Goal: find, among 8 crystals of space group I-4, a crystal whose band gap is 3.278 eV give or take 0.070 eV. Method: LDA, code: SIESTA, one crystal per run. Keep in mind that the geometries were taken from an HSE06 relaxation done beforehand. For every candidate we already know the mean atomic mass. It is listed below.

```
candidate   mean atomic mass (u)
MgGa2SiAs4                    61
AlGaCu2Se4                    67
HfSi5N8                       31
AlCu2BS4                      37
AlGaAu2Se4                   101
AlGaCu2Te4                    92
AlGaAg2Se4                    79
Mg2AlAgS4                     39
```

Earlier results for crystals of space group I-4 show that those with a higher mean atomic mass mostly have a smaller band gap. We use this to guide the choice among the candidates.

First up is AlCu2BS4, with a result of 1.921 eV. Too low. The next candidate is HfSi5N8, with a lower mean atomic mass of 31 u, and it gives 3.310 eV. That meets the target of 3.278 eV within the tolerance, and the search stops here.